**Picking out one of the crystals that contain aluminium by its band gap**

Which of 11 crystals that contain aluminium has a band gap of 2.1 eV, within 0.2 eV? We calculate the band gap with PBE in CP2K 2026.2, one candidate at a time. All structures here are relaxed beforehand with r2SCAN.

Our starting point is the mean atomic mass of each candidate, listed below.

| candidate | mean atomic mass (u) |
|---|---|
| Al3Ge2 (P4/mbm) | 45.24 |
| AlB2PN2 (P3m1) | 17.93 |
| Al2Ga3InP6 (Cm) | 46.98 |
| Al2SiO5 (P-1) | 20.26 |
| Al12Sb2AsP9 (Cm) | 38.37 |
| BaZrAl2O6 (I-42m) | 37.85 |
| Li3Al2GaO6 (C2/m) | 20.04 |
| AlGa2InSb4 (R3m) | 96.04 |
| Al10CuMo (R-3) | 35.78 |
| ZnAlInO4 (Imma) | 38.74 |
| Al6As3P2N (Cm) | 38.55 |

Earlier results on crystals that contain aluminium point to a trend: where the mean atomic mass is higher, the band gap is mostly smaller. This trend guides the choice.

For BaZrAl2O6, our first candidate, the band gap is 3.1 eV. Too high. A higher mean atomic mass should help, so we try Al2Ga3InP6 (46.98 u) and get 0.6 eV. A linear estimate from the last two results points to a mean atomic mass of about 41.50 u. We take ZnAlInO4, at 38.74 u the closest remaining candidate, and obtain 2.2 eV. So this is the crystal we want. The search takes three runs in total.